Which of the crystals of four elements has the wanted effective hole mass

Question: which of 11 crystals of four elements has an effective hole mass of 0.35 mₑ, within 0.07 mₑ? The effective hole mass is calculated with PBEsol in VASP 6.6.1, one candidate at a time. Relaxation of the structures was done earlier with LDA, not with the method used here.

Earlier calculations already provide the minimum direct gaps of the candidates, shown here:

| candidate | structure | minimum direct gap (eV) |
|---|---|---|
| InPb2SbO6 | P4/mmm | 1.735 |
| AlGaAg2Te4 | I-4 | 0.770 |
| Zn3Cd2Se2S3 | R3m | 0.804 |
| NbInPb2O6 | P4/mmm | 1.587 |
| ScInCdO4 | R3m | 1.346 |
| YSc2Ga2N5 | Imm2 | 0.920 |
| YSc2Al2N5 | Imm2 | 0.809 |
| Al2InBAs4 | Pm | 0.517 |
| Mg2GeSnO6 | R3 | 3.627 |
| AlGaInAs3 | P3m1 | 0.307 |
| Cs2In2Br3F3 | R3m | 2.816 |

Since a larger minimum direct gap has mostly meant a larger effective hole mass for crystals of four elements in earlier results, the next candidate is picked by its minimum direct gap.

AlGaInAs3 comes first. Its effective hole mass is 0.08 mₑ.

To go up, the next choice is AlGaAg2Te4, whose minimum direct gap of 0.770 eV is larger. It gives 0.17 mₑ.

From the last two results, a straight line points to a minimum direct gap near 1.696 eV. InPb2SbO6 is nearest among those left, with 1.735 eV, and gives 0.64 mₑ.

A straight line through the last two results puts the target at a minimum direct gap of about 1.140 eV. Of those left, ScInCdO4 comes nearest (1.346 eV) and gives 1.97 mₑ.

Against the rule of thumb, ScInCdO4 lands further from the target. The minimum direct gap alone does not decide the result, and the search continues. To come down, the next choice is YSc2Al2N5, whose minimum direct gap of 0.809 eV is smaller. It gives 0.39 mₑ.

The result meets the target of 0.35 mₑ, which ends the search with this crystal.